The task is to find, among 13 crystals that contain silicon, a crystal whose effective electron mass is 1.3 mₑ to within 0.1 mₑ. Each candidate is calculated separately using VASP with revTPSS. The crystal structures used here had already been relaxed with r2SCAN before I ran these calculations. The table below gives the band gap of each candidate, as known from earlier calculations.

| candidate | band gap (eV) |
|---|---|
| Mg3ZnSi2Ge2O12 (P1) | 3.26 |
| TiSiO4 (P321) | 3.82 |
| ZrSiC2 (P3m1) | 0.32 |
| MgZn3Si2Ge2O12 (P1) | 3.05 |
| Zn4SiSnO8 (F-43m) | 1.44 |
| MgCu2SiSe4 (Pmn2_1) | 1.09 |
| Si3Sn3N8 (Pm) | 1.53 |
| Si3As3N (P6_3/m) | 0.33 |
| ZrSiO4 (P321) | 5.04 |
| Cd2SiH2O5 (Imm2) | 2.42 |
| Mg2SiH2O5 (Imm2) | 4.66 |
| HfSiO4 (I4_1md) | 3.44 |
| Si2GeSnO8 (P3m1) | 3.36 |

Earlier results for crystals that contain silicon indicate that the effective electron mass tends to be larger when the band gap is larger, so I chose candidates with this in mind. Starting with TiSiO4, I get 2.3 mₑ for the effective electron mass. The value is above the target. I therefore chose MgCu2SiSe4, with its smaller band gap of 1.09 eV, and got 0.1 mₑ. A straight line through the last two results puts the target at a band gap of about 2.58 eV. Of the remaining candidates, Cd2SiH2O5 comes nearest (2.42 eV), and it gives 0.4 mₑ. Since the result is too low, I moved to HfSiO4, whose band gap is larger at 3.44 eV. The result is 1.3 mₑ. This crystal meets the target of 1.3 mₑ, and I stopped the search here.